# Steering Zn2Cd3HgTe6 (P3m1) towards a target density through the pressure

We set out to find which pressure gives Zn2Cd3HgTe6 (P3m1) a density of 6.616 g/cm³, within 0.040 g/cm³, by calculating with Stillinger-Weber in LAMMPS. Any answer has to come from a short list, since runs are available at 0, 1.5, 3, 4.5 and 6 GPa and nowhere in between.

Starting at 0 GPa, we obtain 6.222 g/cm³.

At this point the value is too low. It is well established that pressure raises the density, so 3 GPa is the sensible next step. It gives 6.589 g/cm³.

That lies within the tolerance, and no further runs are needed.